Here we have 13 crystals that contain tungsten, and we want the one whose minimum direct gap is 3.6 eV, give or take 0.1 eV. The minimum direct gap of each candidate gets calculated with PBE+D3(BJ) in VASP, one after the other. The table gives the mean atomic mass for all the candidates, known beforehand.

| candidate | structure | mean atomic mass (u) |
|---|---|---|
| WMoSe4 | C2/m | 99 |
| W2SeS3 | R3m | 90 |
| W2Se3S | P2/m | 106 |
| WMoTeSe3 | Pmc2_1 | 107 |
| WMo2S6 | P3m1 | 63 |
| WMo3S8 | Pmm2 | 61 |
| W2SeS3 | P2_1/m | 90 |
| ZnWO4 | C2/c | 52 |
| WMoSe4 | Cm | 99 |
| WMoSe2S2 | P-3m1 | 84 |
| NbReWS6 | Cm | 73 |
| WTeS | Cm | 114 |
| WMo3Te4Se4 | P3m1 | 108 |

Here is what guides the choice: among crystals that contain tungsten, a higher mean atomic mass mostly goes with a smaller minimum direct gap, going by earlier results. Our first calculation is for W2Se3S, which comes to 1.1 eV. Below the target. Next is WMo3S8, whose mean atomic mass is lower at 61 u, giving 1.4 eV. The result lies below the target. The next candidate therefore has a lower mean atomic mass, namely ZnWO4 at 52 u, and gives 3.6 eV. That matches 3.6 eV, so the search ends here after three runs.